**Searching among crystals that contain gallium for a target maximum zone-centre phonon frequency without LO shift**

Which of these 14 crystals that contain gallium has a maximum zone-centre phonon frequency without LO shift of 556.0 cm⁻¹, within 20.0 cm⁻¹? To answer that, the candidates were calculated one at a time with PBEsol in the unnamed plane-wave code. Previous calculations provide the volume per atom of all candidates, as follows:

```
candidate,structure,volume per atom (Å³)
GaP,R-3m,20.2
AlGaBiAs,P3m1,27.1
Ga3BP3N,Cm,15.7
LaGaAu,P6_3/mmc,22.8
GaCd2AgSe4,I-42m,26.2
Ga2InP3,Imm2,21.7
Al2Ga3N5,Imm2,11.0
Ga4BSb2As3,R3m,22.8
Al2Ga3P5,Imm2,20.3
ZnGaAu,P-62m,16.4
Al4GaCu5,P4/mmm,13.1
ScAl2GaO6,I-42m,9.3
Ba3Ga2O6,I4/mmm,15.2
Ga2PN,P3m1,15.5
```

The choice is guided by earlier results for crystals that contain gallium: in those, a larger volume per atom mostly came with a lower maximum zone-centre phonon frequency without LO shift.

Starting with Ba3Ga2O6, the calculated maximum zone-centre phonon frequency without LO shift is 586.5 cm⁻¹. The result is above the target. I therefore moved to a crystal with a larger volume per atom, namely Ga2PN (15.5 Å³), which gives 564.1 cm⁻¹. This crystal is the answer, since its result is within the tolerance of the target.